**Locating a required maximum zone-centre phonon frequency without LO shift among crystals that contain titanium**

The question is which of 13 crystals that contain titanium reaches a maximum zone-centre phonon frequency without LO shift of 452.2 cm⁻¹ to within 20.0 cm⁻¹. Candidates are calculated one after another with PET-OMat-S in UPET. Earlier calculations give the following values of volume per atom for the candidates.

```json
[
  {"candidate": "TiTaAl9Mo (Fmm2)", "volume per atom (Å³)": 15.606},
  {"candidate": "Ti2Nb3N5 (I4/mmm)", "volume per atom (Å³)": 10.527},
  {"candidate": "Ti2Ta3C5 (C2/m)", "volume per atom (Å³)": 10.852},
  {"candidate": "TiAl5Rh (P4/mmm)", "volume per atom (Å³)": 16.278},
  {"candidate": "TiTaAl2 (P4/mmm)", "volume per atom (Å³)": 16.518},
  {"candidate": "Ti3NbMoN5 (I4mm)", "volume per atom (Å³)": 10.045},
  {"candidate": "Y3TiN4 (Cmmm)", "volume per atom (Å³)": 13.257},
  {"candidate": "HfTiN (Cmmm)", "volume per atom (Å³)": 13.952},
  {"candidate": "Lu2TiCoO6 (Fm-3m)", "volume per atom (Å³)": 11.167},
  {"candidate": "Ti2NbMoO8 (Pm)", "volume per atom (Å³)": 11.701},
  {"candidate": "Ti5Nb2NiSi8 (Pm)", "volume per atom (Å³)": 14.934},
  {"candidate": "TiSi4C5 (I-4m2)", "volume per atom (Å³)": 11.049},
  {"candidate": "TiNbCu3 (I4mm)", "volume per atom (Å³)": 14.226}
]
```

For crystals that contain titanium, previous results show that the maximum zone-centre phonon frequency without LO shift is mostly lower where the volume per atom is larger. The next candidate is chosen with this in mind.

Candidate 1: TiTaAl2. Result: 304.9 cm⁻¹.

The result falls short of the target. The next candidate therefore has a smaller volume per atom: Ti5Nb2NiSi8 (14.934 Å³), which gives 440.0 cm⁻¹.

The result matches the target of 452.2 cm⁻¹, so this crystal is the one looked for, found after two runs.